**Finding a target density among crystals of space group P4/mmm that contain boron**

This search goes through 10 crystals of space group P4/mmm that contain boron to find one with a density of 2.287 g/cm³ within 0.100 g/cm³. Candidates are calculated one by one using PBE in the unnamed code.

Before starting, here is the mean atomic mass of every candidate, taken as known.

```
candidate,mean atomic mass (u)
AlB2P3,23.59
Si2B3,17.72
AlB2Sb3,68.98
AlRu3B2,58.64
AlB2As3,45.56
BN,12.41
BAs3,58.89
BP4,26.94
AlBN,17.27
Pd4B,87.30
```

For crystals of space group P4/mmm that contain boron, earlier results suggest that the mean atomic mass and the density rise together: a higher mean atomic mass mostly means a higher density. The choice of candidate follows this rule. Our first candidate, BP4, gives a density of 2.496 g/cm³. Since the result is too high, the next candidate should have a lower mean atomic mass. We take AlB2P3 (23.59 u) and get 2.471 g/cm³. The value is above the target, so we go to a lower mean atomic mass. Si2B3, with 17.72 u, gives 2.328 g/cm³. With this result, the crystal we were after has been found.